To find out which pressure brought the maximum zone-centre phonon frequency without LO shift of SrCaPI (Pmm2) to 353.1 cm⁻¹ (within 3.0 cm⁻¹), I did a series of calculations in VASP 6.6.1 with PBEsol. The calculations could only be run at 0, 1.5, 3 and 4.5 GPa.

The first run, at 0 GPa, gave 297.4 cm⁻¹. The result from the first run, made at an end setting, was too low. Because no setting existed past that end, the search could only continue in one direction, and 1.5 GPa gave 319.4 cm⁻¹. The last two runs, joined by a straight line, pointed to about 3.8 GPa. The closest setting I could use was 4.5 GPa, and it gave 353.6 cm⁻¹. With that run inside the tolerance, the search was complete after three runs.